### Matching a target mean nearest-neighbour distance in PbS (rock salt) by varying the pressure

The target is a mean nearest-neighbour distance of 2.930 Å for PbS (rock salt), to within 0.002 Å. Runs with AM05 in SIESTA 5.4.2 at different values of the pressure are used to locate it. The calculations are restricted to the following settings: 0, 1, 2 and 3 GPa.

A first calculation at 0 GPa gives a value of 2.978 Å.

Because pressure usually brings the atoms closer together, a result that is too high tells us which side of the range to try next. We therefore choose 1 GPa and obtain 2.961 Å.

From a straight line through the latest two values, the target falls at roughly 2.8 GPa. Running the nearest setting, 3 GPa, gives 2.931 Å.

Since this matches the target of 2.930 Å within the tolerance, no further runs are needed.